### Search over the share of Mg replaced by Be for a target lattice parameter a in Mg2C (antifluorite)

At which share of Mg replaced by Be does Mg2C (antifluorite) attain a lattice parameter a of 4.49 Å (tolerance 0.05 Å)? This is addressed with r2SCAN+D3(BJ) calculations performed in GPAW. Calculations are available only at the following settings: 0, 25, 50, 87.5 and 100 %.

Starting at 50 %, the calculation returns 4.90 Å.

Since the value is too high and its dependence on the setting is unknown, a second point at 25 % is calculated: 5.18 Å.

A straight line through the last two runs reaches the target at about 87 %. The nearest available setting, 87.5 %, gives 4.49 Å.

This meets the target of 4.49 Å within tolerance, and the search stops.